# Tuning the strain normal to the plane of GaSe (R3m) by biaxial strain in the (0001) plane

At what biaxial strain in the (0001) plane is the strain normal to the plane of GaSe (R3m) equal to -0.8 %, within 0.2 %? LDA calculations in VASP give the answer. The search is limited to -2, -1, +1 and +2 %, as runs at other settings are not possible.

Starting at -1 % gives 0.7 %. The current value is too high. It is known that a crystal that is stretched in a plane usually gets thinner across it. This points to +1 %, and the run there gives -0.8 %. Close enough to the target. Search finished after two runs.